Here the question is at which biaxial strain in the (110) plane the volume per atom of ZrNbSi2O8 (I-4m2) comes to 10.94 Å³ (within 0.02 Å³). Calculations with PET-OMAD-S in UPET provide the answer. Runs are available at -3, -1.5, 0, +1.5 and +3 % and at no other settings.

At 0 %, the starting point, the result is 10.71 Å³. The value so far is too low. Since stretching a crystal usually gives it more volume, the next run moved to +3 %, which gave 10.93 Å³. The result falls within the tolerance, so this setting is the one we keep.